This work finds, by PBEsol calculations with VASP, the strain along [11-20] under uniaxial stress for which the transverse strain of Cu2AsBr (P3m1) equals 0.7 % to within 0.1 %. The accessible settings are limited to -3, -1.5, +1.5 and +3 %.

We start at +1.5 % and obtain -0.6 %. At this stage the result is too low. It is known that a crystal that is stretched in one direction usually shrinks across it. The search therefore moves to -1.5 %, which yields 0.6 %. Agreement with the target of 0.7 % is within the tolerance, which concludes the search after two runs.